### Setting the transverse strain of TiCo2 (cubic Laves) by adjusting the strain along [001] under uniaxial stress

At which strain along [001] under uniaxial stress does the transverse strain of TiCo2 (cubic Laves) reach -0.94 %, within 0.10 %? Calculations with PBEsol in GPAW 26.7.0 answer this. Calculations can only be carried out at the following settings: -3, -1.5, +1.5 and +3 %.

A first run is made at -1.5 %, and it gives 0.49 %. It is known that a crystal that is stretched in one direction usually shrinks across it. Since the value so far is too high, this points the search toward +3 %, and that setting gives -0.90 %. This meets the target of -0.94 % within the tolerance, and the search ends.